The question is which of 12 crystals that contain tellurium reaches a mean nearest-neighbour distance of 2.725 Å within 0.020 Å. Each candidate gets its own PET-OMAD-S calculation in UPET. The mean atomic mass is already known for every candidate and is listed below.

\begin{tabular}{lrr}
\hline
candidate & structure & mean atomic mass (u) \\
\hline
NaAg2BiTe4 & I-42m & 119.76 \\
Zn6Te5S & P31m & 88.53 \\
ZnInBiTe & R3m & 129.19 \\
PdTeSe & P3m1 & 104.33 \\
Al2CdTe2Se2 & C2 & 82.79 \\
Cd4Te3Se & Amm2 & 113.93 \\
Pb6TeSe2S3 & P4/mmm & 135.41 \\
Bi3SbTe5Se & Cm & 146.57 \\
Mg2Zn2Te3Se & R3m & 80.14 \\
Cd4TeSe2S & Pm & 95.91 \\
Mg5Te3Se2 & C2/m & 66.23 \\
GaIn3Te4 & Pmmm & 115.57 \\
\hline
\end{tabular}

For crystals that contain tellurium, earlier results suggest that the mean nearest-neighbour distance is mostly larger when the mean atomic mass is higher. I pick the next candidate with this in mind.

For NaAg2BiTe4, the first candidate, I get 2.802 Å. That is too high, so I take a crystal with a lower mean atomic mass: Cd4Te3Se, with 113.93 u. It gives 2.725 Å. So this is the one, found after two runs.